**Selecting from crystals of space group Cm by effective hole mass**

This search covers 9 crystals of space group Cm. We seek an effective hole mass of 0.4 mₑ within 0.1 mₑ. Each candidate is calculated in turn with PBE in VASP 6.6.1. Earlier calculations provide the following values of minimum direct gap.

| candidate | minimum direct gap (eV) |
|---|---|
| Ga7InAs3P5 | 0.8 |
| Y2Sc3Al3N8 | 1.3 |
| Na3Tl2Ag3Se4 | 1.1 |
| Al2Ga2SbAs3 | 0.5 |
| Ga5InN6 | 1.1 |
| ZnCd2Te3 | 0.6 |
| ScAlGaInN4 | 2.0 |
| MgCd2HgTe4 | 0.6 |
| Ba4Cu2Se3O3 | 0.5 |

In earlier results for crystals of space group Cm, a larger effective hole mass mostly comes with a larger minimum direct gap. Candidates are chosen with this in mind. For MgCd2HgTe4, the first candidate, the effective hole mass is 0.2 mₑ. Since the value is too low, we try Ga7InAs3P5. Its minimum direct gap of 0.8 eV is larger. The result is 0.1 mₑ. For Ga7InAs3P5, the value went the wrong way. The minimum direct gap alone does not decide the result. We continue. Since the value is too low, we try Ga5InN6. Its minimum direct gap of 1.1 eV is larger. The result is 0.4 mₑ. The tolerance is met. The search is complete after three runs.